## Searching among point defects in crystals that contain selenium for a crystal with a chosen change in volume per atom

Which of 11 point defects in crystals that contain selenium has a change in volume per atom of -0.98 %, to within 0.10 %? The change in volume per atom is calculated for one candidate after another with PBEsol in the unnamed code.

From earlier calculations, distance to the site's neighbours is already known for each candidate:

```
candidate   crystal structure                      defect  mean distance to neighbours (Å)
Rh3Se8                    R-3  Ga-doped, cell of 33 atoms                           2.5858
InCuSe2                   R3m  Ga-doped, cell of 28 atoms                           2.4651
Mg2ZnSe2S              Cmc2_1  Cd-doped, cell of 48 atoms                           2.5574
Cd8Te3Se5                  Cm   S-doped, cell of 32 atoms                           2.5679
HfGeSe                 P4/nmm  Br-doped, cell of 48 atoms                           2.8622
MgCu3Se2S2               P3m1  Ga-doped, cell of 32 atoms                           2.2920
ZnCd3HgSe5                 Cm  Br-doped, cell of 40 atoms                           2.8778
Cd3Se2S                    Cm                    12.5% Br                           2.8506
Ga4CdSb4Se                R3m  Te-doped, cell of 30 atoms                           2.7480
GaAgSe2                 I-42d   P-doped, cell of 32 atoms                           2.3495
Cd6Se5S                    R3  Au-doped, cell of 24 atoms                           2.5537
```

In earlier results for point defects in crystals that contain selenium, distance to the site's neighbours and change in volume per atom mostly rise together: a larger distance to the site's neighbours goes with a larger change in volume per atom. This guides the choice.

For the first candidate, S-doped Cd8Te3Se5, the change in volume per atom comes out at -0.77 %. Since the result is above the target, Au-doped Cd6Se5S is chosen next for its smaller distance to the site's neighbours of 2.5537 Å. Its result is -0.95 %. Being within the tolerance, this crystal concludes the search.